I want to find the biaxial strain in the (11-20) plane at which BN (wurtzite) has an in-plane stress of −17.0 GPa, to within 2.0 GPa. The runs use PBEsol in Quantum ESPRESSO 7.5. The setup allows runs at -1.6, -0.8, +0.8 and +1.6 %, with no settings in between or beyond these.

The first run, at +0.8 %, gives 8.1 GPa. The value so far is too high. Since more stretching needs more tensile stress, the next run moves to −1.6 %, which gives −17.6 GPa. This lies within the tolerance of the target, so the search ends here. Interpolated between the runs, −17.0 GPa exactly corresponds to roughly −1.544 %.